An elastic constant C44 of 33.5 GPa, within 2.0 GPa, is the target. The 15 candidates are crystals with the cubic perovskite structure that contain fluorine, and each is calculated individually with PET-MAD-S 1.6 in UPET 0.3.1. Earlier calculations provide the mean nearest-neighbour distance of the candidates. The following table summarises them.

| candidate | mean nearest-neighbour distance (Å) |
|---|---|
| KMgF3 | 2.1523 |
| ZnTlF3 | 2.2290 |
| CsPbF3 | 2.6153 |
| MgAuF3 | 2.1319 |
| LiCdF3 | 2.3480 |
| BaCuF3 | 2.2830 |
| BaNaF3 | 2.2750 |
| CsSnF3 | 2.5596 |
| KBaF3 | 2.5211 |
| CsZnF3 | 2.2814 |
| CsMgF3 | 2.2695 |
| CsCdF3 | 2.4216 |
| CsHgF3 | 2.4831 |
| CsSrF3 | 2.5789 |
| KPtF3 | 2.3378 |

Among crystals with the cubic perovskite structure that contain fluorine, a larger mean nearest-neighbour distance mostly goes with a lower elastic constant C44, as earlier results show. The search uses this to choose the next candidate.

Beginning with LiCdF3, the calculated elastic constant C44 is 8.0 GPa. Since the result is too low, MgAuF3 is chosen next for its smaller mean nearest-neighbour distance of 2.1319 Å. It yields 32.6 GPa. This value is within the tolerance. The search thus ends after two runs with this crystal.